### On the biaxial strain in the (001) plane required for a given density of CdPb3S4 (Pmmm)

At what biaxial strain in the (001) plane does the density of CdPb3S4 (Pmmm) reach 6.959 g/cm³, to within 0.010 g/cm³? This question is addressed here by calculations with r2SCAN in VASP 6.6.1. The set of settings at which calculations were possible is limited to -1, 0, +1 and +2 %.

Calculated at 0 %, the value is 7.136 g/cm³.

Given that the present result is too high, and given that stretching a crystal usually lowers its density, the appropriate next setting is +2 %. It gives 6.963 g/cm³. This lies within the tolerance around the target of 6.959 g/cm³, and the search ends after two runs.